The question is which of 9 crystals of the Cu3Au type has a shortest interatomic distance of 2.544 Å, within 0.010 Å. The shortest interatomic distance was calculated for one candidate at a time, with PBEsol in the unnamed plane-wave code. The mean atomic mass of each candidate is already known and is listed below.

| candidate | mean atomic mass (u) |
|---|---|
| SnPt3 | 175.99 |
| TaCo3 | 89.44 |
| TiPt3 | 158.28 |
| Fe3Pt | 90.65 |
| MnNi3 | 57.75 |
| MnPt3 | 160.04 |
| La3In | 132.89 |
| YPd3 | 102.04 |
| InPd3 | 108.52 |

For crystals of the Cu3Au type, previous results indicate that the mean atomic mass and the shortest interatomic distance tend to rise together: where the mean atomic mass is higher, the shortest interatomic distance is mostly larger as well. This informs the order of candidates.

For the first candidate, La3In, the shortest interatomic distance comes out as 3.511 Å. That is too high, so the next candidate should have a lower mean atomic mass: MnNi3, at 57.75 u. It gave 2.478 Å. Since the result is below the target, I chose a crystal with a higher mean atomic mass, namely TaCo3 (89.44 u), which gave 2.538 Å. This crystal is accordingly the one that was being looked for, and no further candidates need to be examined.